Selection of crystals with the zinc-blende structure by density

Among 12 crystals with the zinc-blende structure, one is sought whose density lies within 0.200 g/cm³ of 7.728 g/cm³. Candidates are calculated one after the other, using PBE in VASP.

For all candidates, the mean atomic mass is known in advance. It is listed here.

| candidate | mean atomic mass (u) |
|---|---|
| BiN | 111 |
| BiAs | 142 |
| RuSe | 90 |
| BiP | 120 |
| CsW | 158 |
| AlCo | 43 |
| SnSe | 99 |
| AlRu | 64 |
| PtTe | 161 |
| TbW | 171 |
| SbAs | 98 |
| VGe | 62 |

Earlier results for crystals with the zinc-blende structure show that a higher mean atomic mass mostly goes with a higher density. This guides the choice of candidates. The first candidate is SnSe. Its density comes out at 4.210 g/cm³. The value falls short. Moving to a higher mean atomic mass, the next candidate is TbW (171 u). It gives 8.797 g/cm³. Linear estimate from the last two results: mean atomic mass of about 154 u. Nearest remaining candidate: CsW, at 158 u. Result: 7.795 g/cm³. The crystal meets the target. No further candidates are needed.